Search among crystals of space group I-42m that contain oxygen for a given bulk modulus

Which of these 11 crystals of space group I-42m that contain oxygen reaches a bulk modulus of 170 GPa within 4 GPa? Running them in turn with MACE-MPA-0 in MACE. The table lists the formation energy for each candidate. These values come from earlier calculations.

```json
[
  {"candidate": "Pd4SeO3", "formation energy (eV/atom)": -0.41},
  {"candidate": "Be3CdO4", "formation energy (eV/atom)": -2.23},
  {"candidate": "Zn2AgBO4", "formation energy (eV/atom)": -1.57},
  {"candidate": "Pd4Se3O", "formation energy (eV/atom)": -0.33},
  {"candidate": "Zr2HfSiO8", "formation energy (eV/atom)": -3.39},
  {"candidate": "TaNb3Ga4O16", "formation energy (eV/atom)": -2.43},
  {"candidate": "Zn3CdO4", "formation energy (eV/atom)": -1.45},
  {"candidate": "Cu2GeO4", "formation energy (eV/atom)": -1.08},
  {"candidate": "ZnBe3O4", "formation energy (eV/atom)": -2.48},
  {"candidate": "Ba6AlGaO10", "formation energy (eV/atom)": -2.56},
  {"candidate": "Ta3NbGa4O16", "formation energy (eV/atom)": -2.53}
]
```

Earlier results on crystals of space group I-42m that contain oxygen: as the formation energy rises, the bulk modulus mostly falls. A higher formation energy usually means a lower bulk modulus. This guides which candidate to try.

Started with Zn2AgBO4. Got 145 GPa. Under target, so lower formation energy next. Candidate Be3CdO4, formation energy −2.23 eV/atom. Result: 164 GPa. From the last two results, a straight line points to a formation energy of about −2.44 eV/atom. Ran TaNb3Ga4O16 (−2.43 eV/atom): 168 GPa. This is the one. We stop here.